## Which of the crystals of space group R-3 reaches a given band gap

Which of 10 crystals of space group R-3 has a band gap of 0.604 eV, within 0.100 eV? This is answered by calculating the band gap of one candidate at a time, with r2SCAN in the unnamed code. Before these calculations, all structures were relaxed with a different method, PBEsol. The search uses the mean atomic mass of each candidate, already known and given in this table.

```
candidate	mean atomic mass (u)
Al2O3	20.4
GaCuC2O6	25.3
ZnGeO3	37.2
Li2NbSbO6	32.5
Sn	118.7
TaRu6N7	63.2
GaInS3	56.1
AlCuC2O6	21.1
Pt2Bi3Sb	189.8
TiCoO3	31.0
```

Within crystals of space group R-3, previous results show an opposite trend between the two properties: as the mean atomic mass increases, the band gap mostly decreases. The next candidate is chosen with this in mind.

The search starts with AlCuC2O6, whose band gap turns out to be 1.700 eV. Too high, so the next choice is GaInS3, whose mean atomic mass is higher (56.1 u). The result is 1.113 eV. To bring the result down, the search picks a crystal with a higher mean atomic mass: Sn (118.7 u). It gives 0.000 eV. To bring the result up, the search picks a crystal with a lower mean atomic mass: TaRu6N7 (63.2 u). It gives 0.000 eV. The search ends here without a match. Judging by the results so far and by the rule that guided the search, the wanted crystal should have a mean atomic mass between 56.1 u and 63.2 u, but none of the untried candidates lies in that range. The closest result was that of GaInS3, at 1.113 eV.